The question here is which share of Pt replaced by Zn brings the lattice parameter c of PtSi (Pnma) to 6.1125 Å, with a tolerance of 0.0020 Å. The runs were done with MACE-MPA-0 in MACE. We can run the calculations at 0, 6.25, 12.5 and 25 %, and at no other settings.

Starting at 6.25 %, we get 6.0872 Å. Too low so far, and with one point the direction is unknown. The run at 12.5 % gives 6.0906 Å. Still short of the target, so we move on to 25 %, which gives 6.1126 Å. The run at 25 % gives 6.1126 Å, which meets the target of 6.1125 Å. This took three runs.